Problem: at which biaxial strain in the (10-10) plane does the in-plane stress of HfMoN2 (P-3m1) reach 10.7 GPa, within 1.0 GPa? We answer this with r2SCAN calculations in the unnamed code. Calculations are available only at the following settings: -1.6, -0.8, +0.8 and +1.6 %.

To start, we try -0.8 %, which gives -5.4 GPa.

Recall that more stretching needs more tensile stress. The value so far being too low, the next run takes +0.8 %, and the result is 5.2 GPa.

Fitting a straight line to the last two results puts the target at roughly +1.63 %. Running at +1.6 %, the nearest setting, gives 10.2 GPa.

This is within the tolerance, so the search ends.